For Cu2ZnSnS4 (I-4), we look for the uniaxial strain along x at which the shortest interatomic distance comes to 2.228 Å, within 0.001 Å. Each run is a calculation with LDA in the unnamed code. Calculations are available only at the following settings: -3, -2.25, -0.75 and 0 %.

The first run, at 0 %, gives 2.245 Å.

The value so far is too high. Since stretching a crystal usually moves its atoms apart, the next setting should lie on the side this indicates, so we try -2.25 %. It gives 2.227 Å. This is within the tolerance of the target, so the search ends here.